Tuning the density of states near the Fermi level of CoGe2 (CdI2 type) by thickness of a film with (10-10) faces

The target is a density of states near the Fermi level of 0.737 states/eV per atom for CoGe2 (CdI2 type), with a tolerance of 0.002 states/eV per atom. We vary the thickness of a film with (10-10) faces and compute each setting with PBE in SIESTA. The setup permits runs at 5.3, 7.9, 10.5 and 13.1 Å. No intermediate or further settings enter the calculation.

We begin with a run at 5.3 Å. It gives 0.797 states/eV per atom. The first run uses the outermost setting and returns a value that is too high, so every remaining candidate lies on one side of it. The next run uses 10.5 Å and gives 0.736 states/eV per atom. With this result inside the tolerance around the target of 0.737 states/eV per atom, the search concludes after two runs.